We have 11 crystals that contain sodium. We want one with an elastic constant C44 of 60.3 GPa, give or take 2.0 GPa. Each candidate is calculated in turn with SevenNet-0 in SevenNet 0.13.0.

Earlier calculations give the formation energy of each candidate. The table lists these values.

| candidate | formation energy (eV/atom) |
|---|---|
| NaN3 (R-3m) | −0.18 |
| NaBiF4 (R-3m) | −2.52 |
| Na5Br4F (I4/mmm) | −1.76 |
| NaLiHg (P-6m2) | −0.19 |
| NaPbO2 (P4/mmm) | −1.18 |
| NaAgO (P4/mmm) | −0.76 |
| BaNaHfNbO6 (F-43m) | −2.92 |
| Na2Hf3Cl8 (R-3m) | −1.51 |
| NaNiCuS2 (P3m1) | −0.53 |
| Na8HfO6 (R-3) | −1.75 |
| BaNaTi2O6 (P4/mmm) | −2.69 |

Among crystals that contain sodium, a higher formation energy mostly goes with a lower elastic constant C44. Earlier results show this. It guides which candidate to try next.

First candidate: NaN3, with an elastic constant C44 of 9.4 GPa. Too low. The next choice is NaBiF4, whose formation energy is lower, at −2.52 eV/atom. Its result is 20.9 GPa. The last result is too low. So the next candidate has a lower formation energy: BaNaHfNbO6, at −2.92 eV/atom. It gives 60.9 GPa. So BaNaHfNbO6 is the answer: it gives 60.9 GPa. The search used three runs.